At which share of Te replaced by Se does BiSbTe3 (single layer) have an ionisation energy of 5.69 eV, to within 0.02 eV? We address this with PBE calculations in GPAW. Only the settings 0, 33.3, 83.3 and 100 % were available for the runs.

The first run, at 33.3 %, gives 5.36 eV.
The value falls short of the target. A second run at 83.3 % is needed to find the direction. It yields 5.66 eV.
The last step went the right way but not far enough. The next run is at 100 %, further on. It gives 5.74 eV.
No setting meets the target of 5.69 eV. The neighbouring settings 83.3 % and 100 % give results on either side of it, but neither lies within the tolerance. The closer of the two is 83.3 %, with 5.66 eV. A straight line between the two results reaches the target at about 90 %.